### Screening crystals of space group Pm-3m by bulk modulus

The task: find, among 12 crystals of space group Pm-3m, a crystal whose bulk modulus is 42 GPa, within 10 GPa. Each candidate gets its own PBE calculation in VASP 6.6.1.

From earlier calculations, each candidate has the following volume per atom:

```
candidate  volume per atom (Å³)
Pb4Se3S                    29.4
Sc3GaN4                    11.2
Na4ICl3                    26.3
Ta4C3N                     11.1
Cs3KCl4                    41.9
BaPb3Se4                   31.9
La4P3N                     25.7
V4CN3                       8.8
Sc3InB                     20.6
Sc4CN3                     11.8
Ge4TeS3                    22.2
Se                         22.7
```

The choice follows a trend seen in earlier results for crystals of space group Pm-3m. Those with a larger volume per atom mostly have a lower bulk modulus.

We begin the search with Ta4C3N and obtain 328 GPa. The value is too high. Next comes Cs3KCl4, whose volume per atom of 41.9 Å³ is larger, and it gives 13 GPa. Since the value lies below the target, we move to a smaller volume per atom and take BaPb3Se4, at 31.9 Å³. It yields 43 GPa. With this crystal the search is complete after three runs, since it is the one we are looking for.